The minimum direct gap of crystals of space group P3m1: selection of a crystal with the wanted value

The search covers 10 crystals of space group P3m1, with a target minimum direct gap of 3.92 eV and a tolerance of 0.10 eV. Calculations are made with SCAN in GPAW 26.7.0, one candidate at a time. All structures had been relaxed with r2SCAN before the values were calculated. For each candidate, the known mean atomic mass is given in the following table.

| candidate | mean atomic mass (u) |
|---|---|
| LiScS2 | 29 |
| HfSiC2 | 58 |
| Si3SnO8 | 28 |
| Al2Ga3InAs6 | 69 |
| GaSiCN | 31 |
| AlSiCN | 20 |
| ZnCdTe2 | 108 |
| YGaN2 | 47 |
| AlGeP | 44 |
| Zn3HgS4 | 66 |

In choosing among the candidates, use is made of the observation that, for crystals of space group P3m1, a higher mean atomic mass mostly goes with a smaller minimum direct gap. First, YGaN2 is calculated. Its minimum direct gap is 1.39 eV. Too low. A lower mean atomic mass is chosen next, that of AlSiCN (20 u), which yields 4.83 eV. A straight line through the last two points meets the target at a mean atomic mass of about 27 u. The nearest remaining crystal is Si3SnO8 (28 u), which gives 3.88 eV. This crystal is therefore the one that was sought, and the search ends.